## Setting the volume per atom of CaGe2O5 (P-1) by adjusting the strain along [010] under uniaxial stress

The aim is to find the strain along [010] under uniaxial stress at which the volume per atom of CaGe2O5 (P-1) equals 11.878 Å³ to within 0.004 Å³. I use PBE calculations carried out with the unnamed code. Only the settings -1.5, 0, +1.5 and +3 % could be computed, so the answer has to be chosen from among them.

A first calculation at +3 % results in 11.928 Å³. At this point my result was too high. It is known that stretching a crystal usually gives it more volume, so the next setting I chose was +1.5 %, and it yielded 11.879 Å³. The result agrees with 11.878 Å³ within the tolerance, which concluded the search. In total I made two runs.